# Finding the biaxial strain in the (001) plane that gives Li2FeO3 (C2/m) the wanted in-plane stress

Using VASP with PBEsol, I searched for the biaxial strain in the (001) plane at which the in-plane stress of Li2FeO3 (C2/m) comes to 5.76 GPa, within 0.60 GPa. The settings we could run are -2, -1, +1 and +2 %. Nothing in between was computed.

The first calculation, at -2 %, gives -6.35 GPa. More stretching needs more tensile stress. Given that the value is too low, -1 % is the sensible next setting, and it gives -3.08 GPa.

A linear estimate gives about +1.7 %. The closest available setting is +2 %, with 5.82 GPa. Good enough. The search ends here, after three runs in total.